Which biaxial strain in the (0001) plane brings the in-plane stress of GaN (wurtzite) to 6.31 GPa, give or take 0.70 GPa? The answer comes from LAK calculations in VASP 6.6.1. Results are available for -1.5, -0.75, +0.75 and +1.5 %, and nowhere in between.

At -1.5 %, the starting run gives -7.94 GPa. So far the result is too low, and more stretching needs more tensile stress. This points to +0.75 % as the next setting. It gives 3.25 GPa. Following a straight line through the last two points, the target should be reached near +1.37 %. At +1.5 %, the closest available setting, the result is 6.63 GPa. Since this lies within the tolerance of the target, no further runs are needed.